The volume per atom of crystals that contain platinum: looking for a target value

The question in this section is which of 8 crystals that contain platinum has a volume per atom of 10.8 Å³, to within 0.5 Å³. The volume per atom was calculated one candidate at a time with vdW-DF-cx in SIESTA.

The table below gives the mean atomic mass of every candidate, which was known beforehand.

```
candidate	structure	mean atomic mass (u)
MnNiPdPt	Pmmm	104
NbPt2Te6	C2/m	139
PtO2	Pnnm	76
Fe3Pt	Cu3Au type	91
PtGe2Te3	Immm	121
Lu4Ag2AuPt	R-3m	163
NiPtMo6	P4/mmm	104
Cu3Pt	Cu3Au type	96
```

In earlier results for crystals that contain platinum, the mean atomic mass and the volume per atom mostly rise together, with a higher mean atomic mass going with a larger volume per atom, and this guided the choice.

1. The first candidate is NiPtMo6, and its volume per atom comes out as 14.7 Å³.
2. The value is above the target, so the next candidate has a lower mean atomic mass. This is PtO2 (76 u), which gives 10.7 Å³.

This lies close enough to the target of 10.8 Å³, so the search ended with this crystal after two runs.